Among 16 crystals that contain tin, I look for a minimum direct gap of 1.393 eV within 0.090 eV. Each candidate is calculated in turn with LDA in VASP. All structures were relaxed with r2SCAN prior to the calculations reported here. Each candidate's mean atomic mass is known in advance, as listed in the following table.

```
candidate,mean atomic mass (u)
Ba2TiSnO6 (P4/mmm),54
Si3Sn (C2/m),51
CaCu2SnSe3S (Cm),69
WSnO5 (I4mm),55
Si7SnC8 (Pm),26
ZnSnAsP (Cc),72
ZrSnPb2O6 (P4/mmm),72
GeSnN2 (Ima2),55
KLiSn4I10 (I422),112
SnC (wurtzite),65
Ge2SnO6 (C2/c),40
SnPb4Te2S3 (I4mm),130
Ca2ZrSnO6 (I4/m),39
SnS2 (Fd-3m),61
CdSnO3 (Pnma),56
SnC (P6_3mc),65
```

Earlier results for crystals that contain tin show that those with a higher mean atomic mass mostly have a smaller minimum direct gap. I use this trend to guide the choice of the next candidate.

I begin with ZrSnPb2O6 and find a minimum direct gap of 2.377 eV. The value lies above the target, so I select KLiSn4I10, with a higher mean atomic mass of 112 u. I find 1.380 eV. This crystal matches the target of 1.393 eV within the tolerance, so it is the one I was looking for. The search took two runs.